**Finding the biaxial strain in its plane that gives HfVS4 (single layer) a chosen film height**

For HfVS4 (single layer), the question is which biaxial strain in its plane brings the film height to 2.879 Å within 0.007 Å. Calculations with SevenNet-0 in SevenNet 0.13.0 were used to find out. Only a fixed set of settings was available for the calculations, namely 0, +1, +2 and +4 %, so the answer has to be one of these.

At 0 %, the first calculation gives 2.917 Å.

The first run used the setting at one end of the available range, and the value it gave was too high. This meant that only the settings on one side of it were left to try, so the next run used +2 %, which gave 2.847 Å.

The last two runs, joined by a straight line, point to about +1.1 %. At +1 %, the closest setting to that, the value is 2.882 Å.

As this falls within the tolerance, no further runs were needed.